Among 12 crystals of three elements, one with an effective hole mass of 0.29 mₑ is sought. The tolerance is 0.07 mₑ. Candidates are calculated one after another with revPBE in FLEUR. The crystal structures had been relaxed with PBE before these calculations. The following table gives the band gap of each candidate. The values come from earlier calculations.

```
candidate        band gap (eV)
ScAlO3 (R-3c)             3.95
LuNbO4 (P-4m2)            1.51
AlBiO3 (R3c)              2.92
Al3As2P (P3m1)            1.48
Y2ZnO4 (R3m)              2.41
GaBP2 (R3m)               0.54
Sc3InN4 (Cmmm)            0.83
CaCdF4 (P4/mmm)           4.26
Na8SeS3 (Pm-3m)           2.49
Sc3InN4 (C2/m)            1.03
InB3N4 (P-43m)            3.43
YGaP2 (P-4m2)             0.35
```

Within crystals of three elements, the effective hole mass is mostly larger where the band gap is larger. This rule from earlier results directs the search.

The first run is for Na8SeS3. It gives 0.99 mₑ. This result is too high. A crystal with a smaller band gap is therefore next. This is Al3As2P, with a band gap of 1.48 eV. It gives 0.27 mₑ. This value is close enough to the target. No further crystal is checked.